Among 15 crystals that contain gallium, one with an effective electron mass of 0.359 mₑ within 0.020 mₑ is sought. PBE calculations in VASP, one candidate at a time.

Below are the band gaps of all candidates, as calculated earlier.

```json
[
  {"candidate": "Al3GaO6", "structure": "R3", "band gap (eV)": 4.53},
  {"candidate": "Al3Ga3In2N8", "structure": "Cm", "band gap (eV)": 1.28},
  {"candidate": "Ga2CS", "structure": "R3m", "band gap (eV)": 0.92},
  {"candidate": "Ga5SbAsP3", "structure": "P1", "band gap (eV)": 0.80},
  {"candidate": "Al3Ga2As2P3", "structure": "R3m", "band gap (eV)": 1.20},
  {"candidate": "Sc2Al2GaInN6", "structure": "C2", "band gap (eV)": 1.75},
  {"candidate": "YAlGa2O6", "structure": "R3", "band gap (eV)": 3.35},
  {"candidate": "Al4Ga3As7", "structure": "R3m", "band gap (eV)": 0.78},
  {"candidate": "Al3GaS6", "structure": "R3", "band gap (eV)": 1.86},
  {"candidate": "ZnAlGa3CdO8", "structure": "Cm", "band gap (eV)": 1.16},
  {"candidate": "GaTlSe2", "structure": "I4/mcm", "band gap (eV)": 0.57},
  {"candidate": "ScGa2In3N6", "structure": "P3m1", "band gap (eV)": 0.44},
  {"candidate": "Y5GaN6", "structure": "P-6m2", "band gap (eV)": 0.88},
  {"candidate": "Al2GaSb3", "structure": "I-4m2", "band gap (eV)": 0.58},
  {"candidate": "AlGaSnO5", "structure": "P2/m", "band gap (eV)": 2.05}
]
```

Previous results for crystals that contain gallium mostly pair a larger band gap with a larger effective electron mass, and candidates are chosen accordingly. Starting with ZnAlGa3CdO8: effective electron mass 0.217 mₑ. Since the target is undershot, the next candidate is AlGaSnO5, whose band gap is larger at 2.05 eV, and it returns 0.284 mₑ. A straight line through the last two results puts the target at a band gap of about 3.05 eV. Nearest among those left is YAlGa2O6 (3.35 eV), giving 0.327 mₑ. A straight line through the last two results gives a band gap of about 4.32 eV. The nearest candidate left, Al3GaO6 with 4.53 eV, gives 0.368 mₑ. Match found after four runs: this crystal meets 0.359 mₑ within tolerance.